At which biaxial strain in the (001) plane does the strain normal to the plane of K2PtBr4 (P4/mmm) come to 1.31 %, within 0.10 %? This is determined here by calculations with PBEsol, carried out in VASP 6.6.1. Only the settings -2, -1, +1 and +2 % were available for the runs.

The search begins at −1 %, with a result of 0.67 %. At this point the result is too low. It is known that a crystal that is stretched in a plane usually gets thinner across it. This points the search toward −2 %, where the value is 1.36 %.

Since this falls within the tolerance, the search is finished. By interpolation between the results, a value of exactly 1.31 % corresponds to about −1.93 %.